The Young's modulus of crystals that contain antimony: a search for a target value

The task is to find a crystal with a Young's modulus of 89 GPa among 10 crystals that contain antimony. A result within 3 GPa counts. We run PET-OMat-S in UPET, one candidate at a time. From earlier calculations, we have the following values of volume per atom.

```json
[
  {"candidate": "Ga3BSbP3", "structure": "P3m1", "volume per atom (Å³)": 20.196},
  {"candidate": "Al3Ga2InSb6", "structure": "P3m1", "volume per atom (Å³)": 31.203},
  {"candidate": "MnCoSb4", "structure": "P2/m", "volume per atom (Å³)": 20.690},
  {"candidate": "Ga3InSb4", "structure": "Amm2", "volume per atom (Å³)": 31.661},
  {"candidate": "In12Bi2SbAs3P6", "structure": "P1", "volume per atom (Å³)": 30.140},
  {"candidate": "GaPt2Sb", "structure": "Pmn2_1", "volume per atom (Å³)": 18.428},
  {"candidate": "La2CuRuSb4", "structure": "P-4m2", "volume per atom (Å³)": 25.395},
  {"candidate": "AlSb", "structure": "Cmcm", "volume per atom (Å³)": 24.678},
  {"candidate": "In4Sb2AsP", "structure": "P1", "volume per atom (Å³)": 32.106},
  {"candidate": "Mn3In2Co6Sb", "structure": "P-3m1", "volume per atom (Å³)": 13.364}
]
```

For crystals that contain antimony, past results show a trend. When the volume per atom is larger, the Young's modulus is mostly lower. We let this guide the search.

We begin with AlSb. Its calculated Young's modulus is 30 GPa.

To bring the value up, the next candidate has a smaller volume per atom: GaPt2Sb (18.428 Å³). The result is 107 GPa.

A linear estimate gives a volume per atom of about 19.889 Å³. We choose Ga3BSbP3, whose volume per atom of 20.196 Å³ is the closest remaining. The calculation gives 91 GPa.

That is our crystal. In total we made three runs.